The task is to find which of 12 crystals that contain oxygen has an electronic permittivity of 3.25, within 0.07. The electronic permittivity is calculated for one candidate at a time with r2SCAN+D3(BJ)-ATM in the unnamed plane-wave code. The crystal structures had been relaxed with r2SCAN before these calculations.

Values of band gap for each candidate, from earlier calculations, are listed below.

| candidate | structure | band gap (eV) |
|---|---|---|
| Zr2SiGeO8 | I-4m2 | 5.2 |
| MgAl2O4 | R3m | 5.5 |
| YNbO4 | I4_1/a | 4.4 |
| ThZr2O6 | C2/m | 5.0 |
| HfO2 | rutile | 4.5 |
| ScNbO4 | I4_1/a | 3.8 |
| SiO2 | rutile | 6.5 |
| ThTi2O6 | C2/m | 3.4 |
| YScNb2O8 | I-4 | 4.0 |
| MgAlGaO4 | Cm | 4.0 |
| SiGeO4 | I4_1md | 4.0 |
| K2TaNbO6 | Cm | 2.6 |

Earlier results for crystals that contain oxygen show that those with a larger band gap mostly have a lower electronic permittivity. This guides the choice of candidates.

1. Zr2SiGeO8 is calculated first and gives 4.01.
2. Too high. Moving to a larger band gap, the next run is SiO2 (band gap 6.5 eV), with a result of 3.25.

With 3.25, SiO2 meets the target. No further candidates are calculated.